We look for the biaxial strain in the (110) plane that gives Sc2AlN3 (I4/mmm) a mean nearest-neighbour distance of 2.058 Å, within 0.004 Å, using PBE calculations in Quantum ESPRESSO. The settings that can be run are -2.4, -1.2, 0, +1.2 and +2.4 %, and nothing in between.

The search begins at 0 %, which gives 2.103 Å.

So far the result is too high, and it is known that stretching a crystal usually moves its atoms apart. The search therefore continues with −1.2 % and obtains 2.082 Å.

The last two runs, joined by a straight line, point to about −2.6 %. At −2.4 %, the nearest setting available, the result is 2.059 Å.

Since this is within the tolerance, no further runs are needed. In total the search took three runs.